The question is which of 13 crystals that contain ruthenium has a maximum zone-centre phonon frequency without LO shift of 175.0 cm⁻¹, within 10.0 cm⁻¹. We calculate the maximum zone-centre phonon frequency without LO shift with MACE-MPA-0 in MACE, one candidate at a time. Each candidate's bulk modulus is already known from earlier calculations, and the table shows them.

| candidate | bulk modulus (GPa) |
|---|---|
| Co4CuRu (C2/m) | 191.6 |
| PtIrRuW (Pmm2) | 347.6 |
| CaRuSO2 (P4/mmm) | 83.4 |
| Sr3Ru2Br2O5 (I4/mmm) | 64.1 |
| NiRu2 (C2/m) | 261.5 |
| HfRuSi (half-Heusler) | 148.2 |
| TiTa2Ru3 (P-3m1) | 213.0 |
| Co2RhRu (P2/m) | 223.0 |
| AgRu3 (P4/mmm) | 178.2 |
| PtRu5 (P-6m2) | 322.8 |
| Al2CoRu (I4/mmm) | 196.2 |
| Al2Ru (I4/mmm) | 174.9 |
| Ta2Co3PtRu2 (C2/m) | 263.3 |

Earlier results for crystals that contain ruthenium show that those with a higher bulk modulus mostly have a lower maximum zone-centre phonon frequency without LO shift. That gives us a way to choose the next candidate.

The first candidate is Co2RhRu, which gives 238.9 cm⁻¹. Too high. We go to a higher bulk modulus and take NiRu2, whose bulk modulus is 261.5 GPa. That gives 210.2 cm⁻¹. Fitting a straight line through the last two results gives a bulk modulus near 308.7 GPa. We pick PtRu5, at 322.8 GPa, the nearest one left, and get 221.1 cm⁻¹. Against what the rule of thumb suggests, PtRu5 takes us further from the target, which shows the bulk modulus isn't the whole story. Since that's too high, we look for a higher bulk modulus. For PtIrRuW the bulk modulus is 347.6 GPa, and the result is 172.3 cm⁻¹. That is within the tolerance, so this crystal is the one we were looking for, found after four runs.